The volume per atom of HfTi3O8 (Cmmm) was to be brought to 11.17 Å³, within 0.01 Å³, by choosing the strain along [010] under uniaxial stress. Each run used PET-OMat-S in UPET. Runs were possible only at -1.5, -0.75, 0, +0.75 and +1.5 %.

A first calculation at 0 % returned 11.19 Å³. The value so far was too high. Since stretching a crystal usually gives it more volume, the next run used -1.5 %, which gave 11.06 Å³. Results at -1.5 % and 0 % lay above and below the target, so -0.75 % was chosen next, giving 11.12 Å³. The target, 11.17 Å³, was bracketed by -0.75 % and 0 % but not reached within the tolerance by either. Of the two, 0 % was closer and gave 11.19 Å³. On a straight line between the results, the target fell at about -0.21 %.